Which of 13 crystals that contain indium has a band gap of 5.542 eV, within 0.200 eV? The band gap is calculated with r2SCAN in VASP 6.6.1, one candidate at a time. We start from earlier calculations of the mean nearest-neighbour distance. The table gives it for every candidate.

```
candidate            mean nearest-neighbour distance (Å)
Rb2KInF6 (Fm-3m)                                  2.3487
InAgAuBSe4 (I-4)                                  2.2886
GaInH6N2F6 (Cm)                                   1.4707
AlGaIn6P8 (Amm2)                                  2.5341
AlGaIn3P5 (R3m)                                   2.4361
InPd (WC type)                                    2.7858
Al3InSb4 (Pmm2)                                   2.7169
Al5InN6 (R3)                                      1.9082
Nb4InC3 (P6_3/mmc)                                2.3057
AlInSbAs (Pmm2)                                   2.5896
Sc3AlIn2N6 (Pmm2)                                 2.2129
AlGaIn4Bi4P2 (C222)                               2.6822
InW6Sn (Pm-3)                                     2.6318
```

Earlier work on crystals that contain indium links mean nearest-neighbour distance to band gap. A larger mean nearest-neighbour distance mostly comes with a smaller band gap. The choice of candidates follows this. For the first candidate, InAgAuBSe4, the band gap is 0.447 eV. Below target. We move to a smaller mean nearest-neighbour distance and calculate GaInH6N2F6, at 1.4707 Å. This gives 5.586 eV. This crystal meets the target. No further candidates are needed.